Adjusting share of Zr replaced by Ti to bring Zr3HfO8 (P-4m2) to a target lattice parameter a

Target for Zr3HfO8 (P-4m2): a lattice parameter a of 3.429 Å, within 0.008 Å. I vary the share of Zr replaced by Ti and calculate each setting with PET-MAD-S 1.6 in UPET. My calculations are restricted to 0, 33.3, 66.7 and 100 %, so the answer has to come from those runs.

At 0 % the first run gives 3.594 Å. The first run already sat at an end of the available settings and gave a value that is too high. Only one direction is left to try. I took 66.7 %, which gives 3.485 Å. Right direction, too small a step. Next run at 100 %: 3.424 Å. This is close enough to 3.429 Å, and the search ends. Interpolated between the runs, the value would be exactly 3.429 Å at roughly 97.3 %.

The table below gives every run in the order it was made.

\begin{tabular}{lr}
\hline
share replaced (\%) & a (Å) \\
\hline
0 & 3.594 \\
66.7 & 3.485 \\
100 & 3.424 \\
\hline
\end{tabular}